At which pressure does NbAl2 (I4/mmm) reach a density of 5.364 g/cm³, to within 0.020 g/cm³? This is settled by PBEsol calculations run in the unnamed code. We can run at 0, 3, 6 and 9 GPa, with nothing in between.

First run at 0 GPa: 5.037 g/cm³. Current result is too low, and pressure raises the density. That points to 6 GPa, which comes out at 5.255 g/cm³. From the last two runs, a linear estimate gives roughly 9.0 GPa. The closest setting that can be run is 9 GPa, and it yields 5.355 g/cm³. This meets the tolerance. Search finished.